# Matching a wanted band gap among crystals of space group I-42m

Can one of 10 crystals of space group I-42m reach a band gap of 3.308 eV? A match within 0.100 eV counts. We test candidates one after another with PBEsol, run in the unnamed plane-wave code. Earlier calculations give the formation energy of each candidate. The table lists them.

| candidate | formation energy (eV/atom) |
|---|---|
| SrRu2PbO6 | -1.441 |
| Mg2GaCuSe4 | -0.807 |
| CdCu2GeTe4 | -0.132 |
| CdAg2GeTe4 | -0.108 |
| CdAg2SiSe4 | -0.316 |
| K3NbO8 | -1.463 |
| Cu2AgAsSe4 | -0.094 |
| CdAu2GeTe4 | -0.073 |
| MgCd2HgS4 | -0.725 |
| CaZr2PbO6 | -2.920 |

A rule of thumb guides the next pick. In earlier results for crystals of space group I-42m, those with a higher formation energy mostly have a smaller band gap.

1. We start with CdCu2GeTe4. The result is 0.000 eV.
2. To bring the value up, we need a lower formation energy. CaZr2PbO6 has -2.920 eV/atom and gives 3.285 eV.

This is the crystal the search was looking for.